Which biaxial strain in the (001) plane gives GeSbSe (Pnna) a volume per atom of 28.43 Å³, within 0.03 Å³? To find out, we calculate the volume per atom with PBE+D3(BJ) in VASP 6.6.1 at several settings. The choice is restricted to -1.5, -0.75, 0, +0.75 and +1.5 %, since these are the only settings at which a run can be made.

The first run, at 0 %, gives 28.75 Å³. So far the value is too high. Physics gives a clear hint here: stretching a crystal usually gives it more volume. Following that hint, we move to −1.5 % and obtain 28.42 Å³. This result lies within the tolerance, which completes the search.